The aim is to find the volume per atom giving GaAs (CsCl type) a pressure of 0.0 GPa, accurate to 0.6 GPa. Each run is a PBEsol calculation in VASP 6.6.1. Only the settings 16.027, 17.513, 17.524, 18.129 and 18.441 Å³ are available for runs.

Starting at 16.027 Å³, the result is 11.4 GPa. The value so far is too high. Since a smaller volume means a higher pressure, the next run moves to 17.524 Å³, which gives 2.8 GPa. The linear estimate based on the last two results is about 18.011 Å³, so the next run is at 18.129 Å³, the nearest available setting. It gives 0.0 GPa. That is close enough to the target of 0.0 GPa, and the search stops after three runs.